For W2TeSe3 (Imm2), we search for the biaxial strain in the (010) plane that gives a volume per atom of 20.22 Å³, within 0.06 Å³, using PBE+D3(BJ) as implemented in VASP. We compute this quantity only at -3.6, -2.4, -1.2 and 0 %.

The first run, at -1.2 %, gives 20.66 Å³. With the current value too high, we turn to -2.4 %, because stretching a crystal usually gives it more volume. This run yields 20.26 Å³. With this value inside the tolerance around the target of 20.22 Å³, the search concludes.